We ask which of 14 crystals that contain zinc has a maximum zone-centre phonon frequency without LO shift of 334 cm⁻¹, within 20 cm⁻¹. The maximum zone-centre phonon frequency without LO shift is calculated with PBEsol in the unnamed code, one candidate at a time.

The bulk modulus of every candidate is already known from earlier calculations and is collected below.

| candidate | bulk modulus (GPa) |
|---|---|
| Zn2CdHgSe4 (R3m) | 56.5 |
| CaMg2ZnCd2Se6 (Cm) | 47.4 |
| MgZn2O3 (P3m1) | 135.4 |
| ScZnCu (Cmcm) | 102.0 |
| MgZn4CdO6 (Cm) | 131.8 |
| Ac2ZnGe (Heusler) | 51.7 |
| BaZnSO (Cmcm) | 68.2 |
| ZnAl4Ni (I422) | 109.1 |
| Zn3CdSe2S2 (P3m1) | 66.4 |
| ZnInCuSe3 (Cm) | 63.2 |
| Mg3ZnSe4 (P-43m) | 51.2 |
| TiZnCuAgS4 (I-4) | 80.5 |
| ZrTiZn2O6 (R3) | 193.3 |
| ZnIn2 (fluorite) | 49.7 |

Within crystals that contain zinc, earlier results link a higher bulk modulus to a higher maximum zone-centre phonon frequency without LO shift in most cases, which offers a guide for the search. For ZnIn2, the first candidate, the calculated maximum zone-centre phonon frequency without LO shift is 138 cm⁻¹. As the value is too low, the next candidate should have a higher bulk modulus. For ScZnCu, with 102.0 GPa, the calculation gives 238 cm⁻¹. A straight line through the last two results puts the target at a bulk modulus of about 152.2 GPa. Among the remaining candidates, MgZn2O3 comes nearest, at 135.4 GPa, and it gives 620 cm⁻¹. The last two results, joined by a straight line, point to a bulk modulus of about 110.4 GPa. We take ZnAl4Ni, whose bulk modulus of 109.1 GPa is closest, and obtain 335 cm⁻¹. The search thus ends with this crystal, which matches the target of 334 cm⁻¹ within the tolerance. In total it took four runs.